# Finding the biaxial strain in the (0001) plane that sets the density of TaWN2 (P3m1)

At which biaxial strain in the (0001) plane does the density of TaWN2 (P3m1) reach 12.32 g/cm³, within 0.03 g/cm³? SevenNet-0 calculations in SevenNet 0.13.0 are used to find out. Runs are available only at 0, +1.5, +3 and +4.5 %.

Run 1 at 0 %: 12.95 g/cm³. The last result is too high. Given that stretching a crystal usually lowers its density, the search continues with +3 %. The result there is 12.49 g/cm³. A straight line through the last two runs reaches the target at about +4.1 %. The nearest available setting, +4.5 %, gives 12.31 g/cm³. The search ends at +4.5 %, where the value of 12.31 g/cm³ is within tolerance.